Which of 12 point defects in crystals that contain nitrogen has a change in volume per atom of 7.3 %, within 0.3 %? We calculate the change in volume per atom one candidate at a time with PBEsol in Quantum ESPRESSO. For each candidate, the distance to the site's neighbours from earlier calculations is listed here.

```
candidate   crystal structure                                              defect  mean distance to neighbours (Å)
GaN                    Cmc2_1  12.5% C, −1.5% biaxial strain in the (11-20) plane                            1.943
AlGaPN                   P3m1                                              25% Pb                            2.469
Sc3InN4                  P2/c                          Al-doped, cell of 32 atoms                            2.187
Y2Sc2InN5                R-3m                                              20% Se                            2.694
Al3Ga3PN5                P3m1                          Pb-doped, cell of 36 atoms                            2.435
AlGa3P2N2                P3m1                          Ge-doped, cell of 32 atoms                            2.334
ZrNb5CN5                 P3m1                                                5% O                            2.268
Sr2ZnN2                I4/mmm                          Al-doped, cell of 25 atoms                            1.772
Nb4N3                  I4/mmm                                             16.7% O                            2.229
Sc2AlIn2N5                R3m                          Co-doped, cell of 40 atoms                            2.116
Sn3N4                  P6_3/m                           O-doped, cell of 28 atoms                            2.089
ZnSiN2                   R-3m                          Ga-doped, cell of 28 atoms                            2.195
```

Earlier results for point defects in crystals that contain nitrogen show that those with a larger distance to the site's neighbours mostly have a larger change in volume per atom. We use this to guide the choice.

Candidate one: Al-doped Sc3InN4. Result: −2.0 %.

That's too low, so next is a crystal with a larger distance to the site's neighbours: Y2Sc2InN5 with 20% Se, at 2.694 Å. It gives 11.9 %.

The linear estimate from the last two results points to a distance to the site's neighbours near 2.526 Å. The nearest remaining crystal is AlGaPN with 25% Pb (2.469 Å), which gives 7.1 %.

The result is close enough to 7.3 %, so we have found the crystal we were after.